Locating a chosen formation energy among crystals of space group Cmmm

The task is to find, among 9 crystals of space group Cmmm, one whose formation energy is -0.5209 eV/atom within 0.1000 eV/atom. Candidates are calculated one by one with LDA, using SIESTA.

Earlier calculations give the mean nearest-neighbour distance of each candidate, as listed in the following table.

| candidate | mean nearest-neighbour distance (Å) |
|---|---|
| GeSnO4 | 1.93 |
| HfSiO4 | 1.83 |
| ReW2O9 | 1.87 |
| TiAl2 | 2.69 |
| TiAl2W | 2.71 |
| TaSO | 2.15 |
| TaVO4 | 1.96 |
| TiTaAl2 | 2.77 |
| NbPO4 | 1.76 |

Earlier results for crystals of space group Cmmm show that those with a larger mean nearest-neighbour distance mostly have a higher formation energy. This trend guides the choice of candidates.

The first candidate is HfSiO4, whose formation energy comes out at -3.4002 eV/atom. This is too low, so a crystal with a larger mean nearest-neighbour distance comes next: TiTaAl2, with 2.77 Å. It gives -0.3336 eV/atom. The linear estimate from the last two results is a mean nearest-neighbour distance of about 2.71 Å. Closest to this among those left is TiAl2W at 2.71 Å, giving -0.2199 eV/atom. With TiAl2W, the result departs from the target rather than approaching it. This shows that the mean nearest-neighbour distance is not all that matters, and the search continues. Being too high, the value points to a smaller mean nearest-neighbour distance. Accordingly, TiAl2 (2.69 Å) is calculated next, giving -0.4577 eV/atom. This crystal is the one sought, and the search ends after four runs.